**Locating a crystal with a given surface energy among films that contain hafnium**

Here, 10 films that contain hafnium are candidates. One of them should have a surface energy of 1.196 J/m², within 0.040 J/m². The candidates are calculated one by one with rev-vdW-DF2, using CP2K.

The mean nearest-neighbour distance of each candidate is known from earlier calculations. The values are listed below.

| candidate | crystal structure | film | mean nearest-neighbour distance (Å) |
|---|---|---|---|
| HfPdBi(110) | I4mm | 7.2 Å | 2.81 |
| Hf2Ta3(100) | C2/m | 20.7 Å | 2.82 |
| HfTiN2(110) | P4/mmm | 6.6 Å | 2.13 |
| ZrHfO4(100) | Cmmm | 13.8 Å | 2.01 |
| Hf2TaC3(010) | Immm | 9.1 Å | 2.21 |
| Hf2CN(110) | P4/mmm | 4.5 Å | 2.22 |
| HfTa2C3(001) | I4/mmm | 13.5 Å | 2.19 |
| HfN(11-20) | wurtzite | 3.5 Å | 2.12 |
| ZrHfN2(001) | I4_1/amd | 6.8 Å | 2.21 |
| Zr2HfN3(001) | I4/mmm | 13.7 Å | 2.23 |

Earlier results for films that contain hafnium show that those with a larger mean nearest-neighbour distance mostly have a higher surface energy. This is used to guide the choice.

The first candidate is Zr2HfN3(001). Its surface energy comes out as 1.931 J/m². The result is too high. A smaller mean nearest-neighbour distance is therefore sought. ZrHfO4(100) is chosen (2.01 Å), and it gives 1.232 J/m². This crystal is accordingly the one looked for, and no further crystals are examined.